The question is this. At which pressure does the mean nearest-neighbour distance of TiAl6Ru3 (Amm2) reach 2.49 Å, within 0.01 Å? We answer it with calculations using PBEsol in the unnamed code. The choice is restricted. Runs are possible at 0, 5, 10 and 20 GPa, and not at values in between.

A first calculation at 0 GPa gives 2.56 Å. Here the result is too high. Since pressure usually brings the atoms closer together, we can tell where to look rather than guess. The next run uses 5 GPa, and it yields 2.54 Å. Drawing a straight line through the last two results, we expect the target near 17.5 GPa. We run at 20 GPa, the closest setting available, and obtain 2.49 Å. The result lies within the tolerance, so no further runs are needed.

Here are all the runs from this text, set out in order. The first row is the first run made.

| pressure (GPa) | mean nearest-neighbour distance (Å) |
|---|---|
| 0 | 2.56 |
| 5 | 2.54 |
| 20 | 2.49 |